## A target mean nearest-neighbour distance among crystals that contain gallium

Which of these 12 crystals that contain gallium reaches a mean nearest-neighbour distance of 1.921 Å, within 0.030 Å? We find out by running PBE in VASP on one candidate after another.

We start from the known mean atomic mass of each candidate:

```
candidate      structure  mean atomic mass (u)
AlGa4Sb5            Imm2                    91
GaSb3Te5Se            Pm                   115
YGaN2           I4_1/amd                    47
GaAlN2            Pmc2_1                    31
Ti2GaCo3        P6_3/mmc                    57
Ga2TeS              Ima2                    75
Ta12Ga3Ge           Fm-3                   153
AlGa4N5               Cm                    38
Lu4AlGa3O12           R3                    56
Ga4In4SbAs5P2       Fmm2                    81
TiGa3             P4/mmm                    64
Ga2In3Sb4As           Cm                   105
```

Earlier results give a guide for crystals that contain gallium: when the mean atomic mass is higher, the mean nearest-neighbour distance is mostly larger as well.

The first candidate, TiGa3, comes out at 2.811 Å.

Too high, so we move to a lower mean atomic mass and try GaAlN2 (31 u), which gives 1.918 Å.

This is the crystal we were looking for, found after two runs.